Finding the biaxial strain in the (001) plane that gives GeSnO4 (Cmmm) a chosen band gap

The task is to find the biaxial strain in the (001) plane at which GeSnO4 (Cmmm) has a band gap of 0.67 eV, to within 0.02 eV. The calculations use PBE+D3(BJ) in VASP. Only the following settings are available for runs: 0, +1, +2 and +3 %.

The run at 0 % comes first and gives 0.73 eV.
The result at the extreme setting exceeds the target, which leaves settings on a single side. Of these, +2 % is the next to run, and it returns 0.56 eV.
The linear estimate from the last two runs is about +0.7 %. The nearest setting we can use is +1 %, and it yields 0.64 eV.
No setting meets the target of 0.67 eV. Its value lies between the results for the neighbouring settings 0 % and +1 %, but both miss the tolerance. The nearer one is +1 %, which gives 0.64 eV. Interpolating linearly between them, the target would be reached at about +0.7 %.

The table below lists every run described above, in the order in which it was carried out.

```
strain (%)  band gap (eV)
0                    0.73
2                    0.56
1                    0.64
```